**Selecting among crystals of space group C222 by formation energy**

The aim is a crystal among 14 crystals of space group C222 whose formation energy is −3.149 eV/atom, within 0.100 eV/atom. The formation energy is obtained with SevenNet-l3i5 in SevenNet for one candidate after another.

The following values of volume per atom come from earlier calculations on the candidates.

```
candidate  volume per atom (Å³)
ZrTi3Se8                   23.3
ZrV3Si8                    13.7
HfTi2O6                    21.7
In8AuSb                    27.5
NiPdSn8                    24.0
TiSn2O6                    22.6
ZrTi3S8                    20.5
ZrMo3Si8                   14.3
NiAuSn8                    24.8
Ti3NbSi8                   14.3
ZrTi3O8                    12.5
Ge5Pb3                     24.8
Cr2MoGe6                   14.8
GaInSb2                    26.2
```

Earlier data on crystals of space group C222 show that the formation energy is mostly higher where the volume per atom is larger. This holds for crystals of space group C222 and directs the search.

The search starts with In8AuSb, which gives −0.071 eV/atom.

Since the value is above the target, ZrV3Si8 is chosen for its smaller volume per atom of 13.7 Å³. Its result is −0.462 eV/atom.

The result exceeds the target. ZrTi3O8, whose volume per atom is smaller at 12.5 Å³, follows and gives −3.101 eV/atom.

This is the crystal that was looked for, and the search ends.